The search covers 11 crystals of three elements, with the goal of a band gap of 0.4 eV within 0.1 eV. One candidate at a time is calculated with PBE, run in CP2K 2026.2. Before these calculations, all structures were relaxed with r2SCAN. The following table lists the candidates together with their known mean atomic mass.

| candidate | mean atomic mass (u) |
|---|---|
| CaCO3 (Pnma) | 20 |
| ZrHfN2 (C2/m) | 74 |
| Si8Ge7C (Amm2) | 47 |
| ZrNbRe2 (C2/m) | 139 |
| ZrGeO4 (Cmmm) | 38 |
| Y2AlN3 (C2/m) | 41 |
| SnSiO4 (P2_1) | 35 |
| CaZrO3 (Pnma) | 36 |
| ZrSiO4 (P2_1/c) | 31 |
| YAlO3 (Cm) | 33 |
| CaV2O6 (Fm-3m) | 26 |

The search is guided by a trend seen in earlier results for crystals of three elements, where a higher mean atomic mass mostly comes with a smaller band gap. We begin with ZrSiO4, for which the calculation gives 2.6 eV. To bring the value down toward the target, we move to a higher mean atomic mass with ZrHfN2, whose mean atomic mass is 74 u. Its result is 0.0 eV. The value is below the target. The next candidate therefore has a lower mean atomic mass: Si8Ge7C, at 47 u, gives 0.0 eV. To raise the value toward the target, we move to a lower mean atomic mass with ZrGeO4, whose mean atomic mass is 38 u. Its result is 1.3 eV. Joining the last two results with a straight line points to a mean atomic mass of about 44 u. Among those still untried, Y2AlN3 (41 u) is nearest, and its result is 0.6 eV. In total the search used five runs. By the results obtained and the rule that steered the choice of candidates, the crystal being sought should have a mean atomic mass somewhere between 41 u and 47 u. Since none of the remaining candidates lies in this range, the search ends without finding one. Among the results, Y2AlN3 came closest with 0.6 eV.